Among 12 crystals that contain aluminium, which one has a longitudinal speed of sound equal to 3.388 km/s, to within 0.090 km/s? We answer this by calculating the longitudinal speed of sound of candidates in turn, using SevenNet-0 in SevenNet. The known mean atomic masses of the candidates are these.

| candidate | mean atomic mass (u) |
|---|---|
| ZrMnAlCo (F-43m) | 58.0 |
| LuAlGa2O6 (R3) | 43.7 |
| Sc2AlCu3O6 (C2/m) | 33.6 |
| AlInCdO4 (R3m) | 45.5 |
| La3TiAl2O9 (Cmmm) | 44.2 |
| ZrHf3Al12 (Amm2) | 59.4 |
| Al12SbAs2P9 (Cm) | 36.4 |
| LiAlSiGeO6 (C2) | 23.1 |
| AlGa3In2Sb6 (P3m1) | 99.7 |
| AlGa3In6P10 (C2) | 61.7 |
| TiTaNbAl9 (Cm) | 47.0 |
| AlGaSbP (Pmm2) | 62.4 |

For crystals that contain aluminium, earlier results indicate that the longitudinal speed of sound is mostly lower where the mean atomic mass is higher. We let this steer the search. Take TiTaNbAl9 first. Its calculated longitudinal speed of sound is 5.625 km/s. To bring the value down, we move to AlGa3In2Sb6, whose mean atomic mass of 99.7 u is higher. Its result is 3.349 km/s. So this is the crystal we were seeking, and no further candidates need be examined.